## Mg2TiSiO6 (R3): finding the pressure that gives a chosen lattice parameter a

For Mg2TiSiO6 (R3) I wanted the pressure at which the lattice parameter a reaches 4.898 Å, within 0.003 Å. I searched for it with PBE calculations in ABINIT. The available settings are 0, 3, 6 and 9 GPa. No runs are possible between or beyond these values.

At 0 GPa, the first run gave 4.960 Å.

The value so far is too high. Since pressure usually shortens the lattice parameters, I moved to 3 GPa, which gave 4.937 Å.

Drawing a straight line through the last two results, I expected the target near 8.1 GPa. The closest setting I could use was 9 GPa, which gave 4.896 Å.

Since this lies within the tolerance, no further runs were needed. The search took three runs in total.